This memo reports a search among 11 sheets that contain selenium for one with a minimum direct gap of 0.86 eV, to within 0.04 eV. Candidates are calculated one after another with PBE+D4 using VASP 6.6.1. Below are the candidates with their mean nearest-neighbour distance, obtained in earlier calculations.

```
candidate,form,mean nearest-neighbour distance (Å)
InSe,single layer,2.6602
Sb2TeSe2,3 layers,2.8757
Bi2Se2S,"turned 180°, Se over Bi",2.8739
GaInSeS,single layer,2.5086
Bi2Se3,"parallel, Se over Se",2.8987
BiSbSe3,"parallel, Se over a deeper Se",2.8604
GaInSe3,single layer,2.5015
Bi2Te2Se,3 layers,3.0540
Sb2Te2Se,2 layers,2.9659
In2TeSe,2 layers,2.7532
Sb2Se3,3 layers,2.8325
```

Earlier results for sheets that contain selenium show that those with a larger mean nearest-neighbour distance mostly have a smaller minimum direct gap. This guides the choice of candidates. A first calculation for Sb2TeSe2 returns 0.34 eV. The value is below target. A smaller mean nearest-neighbour distance should help, so InSe (mean nearest-neighbour distance 2.6602 Å) was run next and gives 1.72 eV. On a linear estimate, the target corresponds to a mean nearest-neighbour distance of about 2.7945 Å. Running Sb2Se3, the closest remaining candidate at 2.8325 Å, gives 0.18 eV. From the last two results, a linear estimate calls for a mean nearest-neighbour distance of roughly 2.7564 Å. Next is In2TeSe, with 2.7532 Å, returning 0.87 eV. Since this crystal fits, the search stops after four runs.